# Tuning the volume per atom of MgCdSn2O6 (R3) by biaxial strain in the (0001) plane

At which biaxial strain in the (0001) plane does the volume per atom of MgCdSn2O6 (R3) come to 12.206 Å³, within 0.010 Å³? We answer this with calculations using PBEsol in VASP. We restrict the calculations to the settings -1, -0.5, 0, +0.5 and +1 %, since the setup admits no others.

The first run, at 0 %, gives 12.134 Å³.

So far the value is too low. We know that stretching a crystal usually gives it more volume. The next run therefore uses +1 % and returns 12.268 Å³.

The last two runs define a line that meets the target at roughly +0.54 %. We take the nearest setting, +0.5 %, and get 12.200 Å³.

The value falls within the tolerance. We stop the search.